Which of these 12 crystals that contain germanium has a minimum direct gap of 1.860 eV, within 0.050 eV? We calculate the minimum direct gap for one candidate at a time, using B3PW91 in PySCF. Before these calculations, the crystal structures had been relaxed with a different method, PBE. The table below lists the mean atomic mass of each candidate, which we already know.

| candidate | mean atomic mass (u) |
|---|---|
| Sc2GeSe4 (I-4m2) | 68.35 |
| Ge3SnTe3Se (Cm) | 99.80 |
| SiGe2Sn (I-42d) | 73.01 |
| SiGe7 (P-43m) | 67.06 |
| Si6GeSn (P-42m) | 44.98 |
| Sc2GeTe4 (I-4m2) | 96.13 |
| GeTe (rock salt) | 100.11 |
| GeSiC2 (P3m1) | 31.18 |
| Si6GeSn (R3m) | 44.98 |
| Sc2GeS4 (I-4m2) | 41.54 |
| SiGe (Imm2) | 50.36 |
| SiGe (wurtzite) | 50.36 |

Earlier results tell us something useful about crystals that contain germanium: when the mean atomic mass is higher, the minimum direct gap is mostly smaller. This guides which candidate we pick.

1. First we calculate Sc2GeTe4 and get a minimum direct gap of 1.118 eV.
2. The value is below the target. We move to a lower mean atomic mass and pick Sc2GeSe4, with 68.35 u, which gives 1.851 eV.

We have found our crystal, so the search is finished.